# Finding the biaxial strain in the (100) plane at which FeCo2NiB2 (Fmm2) reaches a wanted mean nearest-neighbour distance

Using UPET 0.3.1 with PET-OMat-S, we search for the biaxial strain in the (100) plane at which the mean nearest-neighbour distance of FeCo2NiB2 (Fmm2) equals 2.119 Å, allowing 0.002 Å. Runs can be performed at -3, -2, -1 and 0 %, but not at any intermediate setting.

At −2 %, the first result is 2.107 Å. The value we have is too low, and stretching a crystal usually moves its atoms apart. This places the next run at 0 %, which returns 2.128 Å.

Fitting a straight line to the last two runs gives about −0.9 %. Running at −1 %, the nearest setting, yields 2.119 Å. This matches the target of 2.119 Å within the tolerance, so the search ends.